I looked for an electron affinity of 2.943 eV, within 0.070 eV, among 15 films with (11-20) faces. Each candidate was calculated in turn, using HSE06 in the unnamed plane-wave code. All crystal structures come from an earlier relaxation with r2SCAN.

From earlier calculations, the candidates have the following band gaps.

\begin{tabular}{lrrr}
\hline
candidate & crystal structure & film & band gap (eV) \\
\hline
Si2GeSn(11-20) & R3m & 6.2 Å, H-capped & 2.11 \\
AlGa2InSb4(11-20) & R3m & 11.0 Å & 1.08 \\
AlGa2In2Sb5(11-20) & R3m & 9.0 Å & 1.26 \\
SnPbSe2(11-20) & R-3m & 4.3 Å & 1.83 \\
Ga2In3As3P2(11-20) & R3m & 4.1 Å & 2.34 \\
AlGaIn3Sb5(11-20) & R3m & 9.0 Å & 1.30 \\
HgGeS(11-20) & P3m1 & 8.9 Å & 1.06 \\
MnNiF6(11-20) & R-3 & 12.4 Å & 0.47 \\
Zn5Te4Se(11-20) & R3m & 8.5 Å & 2.67 \\
Hg3TeS2(11-20) & P3m1 & 8.8 Å & 1.43 \\
CuGeAsSe(11-20) & R3m & 3.9 Å & 1.70 \\
AlGa4As5(11-20) & R3m & 8.0 Å & 1.68 \\
CsCrS2(11-20) & R-3m & 7.3 Å & 1.55 \\
BaHfAs2(11-20) & R-3m & 4.0 Å & 1.62 \\
In4CdSb4S(11-20) & R3m & 6.8 Å & 0.95 \\
\hline
\end{tabular}

Earlier results for films with (11-20) faces show that those with a larger band gap mostly have a smaller electron affinity. I used that to pick the next candidate. First up was AlGa2InSb4(11-20). The result was 3.881 eV. Too high. Next was Hg3TeS2(11-20), with a larger band gap of 1.43 eV. The result was 4.319 eV. Hg3TeS2(11-20) went the wrong way, despite the rule of thumb. Band gap clearly isn't the whole story. The search continued. Because the last result is too high, the next choice is SnPbSe2(11-20), a crystal with a larger band gap (1.83 eV). It gives 3.196 eV. A straight line through the last two results puts the target at a band gap of about 1.92 eV. Of those left, Si2GeSn(11-20) comes nearest, at 2.11 eV. It gave 2.982 eV. That matches 2.943 eV within the tolerance. This is the one. It took four runs.